Search over biaxial strain in the (0001) plane for GaIn3Te4 (P3m1): the band gap should come to 0.99 eV within 0.02 eV. Calculations: r2SCAN+D3(BJ), GPAW 26.7.0. Only the settings -3, -2, -1 and 0 % are open for runs.

The first run, at 0 %, gives 0.60 eV. First run at an extreme setting: the value is too low. All remaining settings lie on one side of it. Next is −1 %, with a result of 0.81 eV.

From a linear estimate, the target lies at about −1.9 %. Running the nearest setting, −2 %: 0.91 eV. The last two points put the target near −2.8 % on a straight line. Run at −3 %, the nearest available, gives 0.99 eV. That is near enough to 0.99 eV, so the search ends after four runs.

The table gives every run in the order it was carried out.

```
strain (%)	band gap (eV)
0	0.60
-1	0.81
-2	0.91
-3	0.99
```